We search 11 crystals that contain sulfur for a density of 8.32 g/cm³, allowing a deviation of 0.20 g/cm³. The calculations, one candidate at a time, use r2SCAN+D3(BJ) in VASP.

We can use the mean atomic mass, which is already known for all candidates, and which the table below lists.

| candidate | structure | mean atomic mass (u) |
|---|---|---|
| W3MoTe4S4 | P3m1 | 107 |
| WMoSeS3 | P3m1 | 76 |
| NbW3TeSe4S3 | Cm | 99 |
| PtS2 | P6_3/mmc | 86 |
| HfTaTe2S2 | P2/m | 113 |
| ZnGa2S4 | I-42m | 48 |
| W2MoSnS8 | P3m1 | 70 |
| Nb4Te7S | P3m1 | 108 |
| In2SeS | Cm | 85 |
| Bi4SeS | P-3m1 | 158 |
| Al2Ga2Se3S | P3m1 | 58 |

For crystals that contain sulfur, earlier results suggest that a higher mean atomic mass mostly goes with a higher density. This trend helps us decide which candidate to try next. The calculation for PtS2, our first candidate, yields 7.86 g/cm³. Too low. A crystal with a higher mean atomic mass should bring us closer, so we try NbW3TeSe4S3 with 99 u, which gives 7.98 g/cm³. The result lies below the target. Following the rule of thumb, we pick a crystal whose mean atomic mass is higher, namely W3MoTe4S4 (107 u), and obtain 8.40 g/cm³. With this result the search is over, because this crystal is the one being sought.